Calculations with PBEsol, performed in Quantum ESPRESSO 7.5, are used to locate the biaxial strain in the (001) plane at which BaSrHf2O6 (Fm-3m) has a density of 8.076 g/cm³, within 0.040 g/cm³. Within this study, a crystal can be computed at -3, -1.5, 0, +1.5 and +3 % only.

At 0 %, the starting point, the calculation returns 7.964 g/cm³. It is well established that stretching a crystal usually lowers its density. As the current result was too low, the setting -1.5 % was the sensible next choice, and it returned 8.150 g/cm³. The target of 8.076 g/cm³ lies between the results for -1.5 % and 0 %, two settings that sit next to each other, and both fall outside the tolerance. The better of them is -1.5 %, with 8.150 g/cm³. Were a setting between them available, linear interpolation indicates it would lie near -0.9 %.